## Searching among crystals that contain oxygen for a chosen density

Which of 10 crystals that contain oxygen has a density of 6.14 g/cm³, within 0.10 g/cm³? To answer this, the density of one candidate after another is calculated with r2SCAN in GPAW 26.7.0.

The table below gives the known mean atomic mass of every candidate.

\begin{tabular}{lrr}
\hline
candidate & structure & mean atomic mass (u) \\
\hline
NaIO3 & R3m & 39.58 \\
TiGeO4 & I-4m2 & 30.75 \\
Ba2ZrTiO6 & P4/mmm & 50.97 \\
TaRhO4 & I4\_1md & 57.98 \\
CdO & rock salt & 64.20 \\
YAlIn2O6 & R3 & 44.15 \\
Sr2RuSnO6 & I4/m & 49.10 \\
SrSnB2O6 & R-3 & 32.39 \\
HfWO5 & Pm & 63.19 \\
LaNiO3 & R-3c & 49.12 \\
\hline
\end{tabular}

Previous work on crystals that contain oxygen indicates that a higher mean atomic mass usually accompanies a higher density. This relation helps decide which candidate to try next. Starting with TiGeO4, we obtain 4.63 g/cm³. The value is below the target. The next candidate therefore has a higher mean atomic mass: NaIO3, at 39.58 u, gives 3.70 g/cm³. The result for NaIO3 went in the opposite direction to what the rule of thumb suggests, so the mean atomic mass is not the whole story. We go on with the search. As the result falls short of the target, we turn to a crystal with a higher mean atomic mass, namely TaRhO4 (57.98 u), which yields 8.52 g/cm³. Joining the last two results with a straight line points to a mean atomic mass of about 48.89 u. Among those still untried, Sr2RuSnO6 (49.10 u) is nearest, and its result is 6.38 g/cm³. The value is above the target. The next candidate therefore has a lower mean atomic mass: YAlIn2O6, at 44.15 u, gives 6.10 g/cm³. This is the crystal the search was looking for, so no further candidates need to be checked.